Among 8 crystals of space group Pm, the aim is one with a band gap of 2.63 eV, within 0.10 eV. Candidates are calculated one after another with PBE in the unnamed plane-wave code. For each candidate, the mean nearest-neighbour distance is known from previous calculations:

```
candidate,mean nearest-neighbour distance (Å)
ZrSi5N8,1.7619
TaVSe5,2.4627
ZrTi3W4Si8,2.5258
Ni4Si3Ge,2.3026
Cd4TeSe2S,2.6535
NiPd2PtSi4,2.3948
V3Bi3N8,1.9423
ZrHfSiGeO8,1.7985
```

Earlier results for crystals of space group Pm show that those with a larger mean nearest-neighbour distance mostly have a smaller band gap. I used this to choose the candidates. The search begins with ZrTi3W4Si8, whose band gap is 0.00 eV. The value is too low, so a smaller mean nearest-neighbour distance is needed. V3Bi3N8, at 1.9423 Å, gives 0.34 eV. Below the target. ZrSi5N8 has a smaller mean nearest-neighbour distance, 1.7619 Å, and gives 2.60 eV. This is the crystal I was looking for, so the search ends here.